Calculations with PBEsol in Quantum ESPRESSO, done for one candidate at a time, are used to find which of 9 crystals that contain selenium has a density of states near the Fermi level of 0.57 states/eV per atom, within 0.01 states/eV per atom.

The table below lists the volume per atom of each candidate, taken from earlier calculations.

| candidate | structure | volume per atom (Å³) |
|---|---|---|
| KNi2Se2 | I4/mmm | 19.106 |
| Mn2TeSe | P-4m2 | 27.298 |
| GaAuSe2 | P3m1 | 25.057 |
| Hg2TeSe | R-3m | 24.989 |
| NbCrSe4 | Cmmm | 21.354 |
| Nb2Se5 | I4/mmm | 38.944 |
| Hg5Te4Se | I4/mmm | 26.366 |
| PtPbTeSe | P4/mmm | 23.920 |
| NiCuSe2S2 | P2/m | 16.658 |

Earlier results for crystals that contain selenium show that those with a larger volume per atom mostly have a lower density of states near the Fermi level. This guides the choice of candidates.

Starting with KNi2Se2, the calculation gives 1.07 states/eV per atom. Since the result is too high, the next candidate has a larger volume per atom. Nb2Se5, with 38.944 Å³, gives 0.53 states/eV per atom. For Mn2TeSe, chosen for its smaller volume per atom of 27.298 Å³ after a result that was too low, the calculation gives 0.49 states/eV per atom. Contrary to the rule of thumb, the result for Mn2TeSe is further from the target. The volume per atom alone does not settle the matter, and the search proceeds. The next candidate, Hg2TeSe, has a smaller volume per atom (24.989 Å³), as the last result was too low. It gives 0.57 states/eV per atom. This is the crystal that was looked for, and the search ends here.